I ask at which pressure the mean nearest-neighbour distance of TaNb3O8 (C2/m) reaches 1.972 Å, within 0.002 Å, and answer it with PBEsol calculations in CP2K 2026.2. Calculations can be done at 0, 5, 10 and 15 GPa and at no other settings.

I start at 10 GPa and obtain 1.984 Å. The value so far is too high. Since pressure usually brings the atoms closer together, I move to 15 GPa, which gives 1.973 Å. The result falls inside the tolerance, and I stop the search at this point.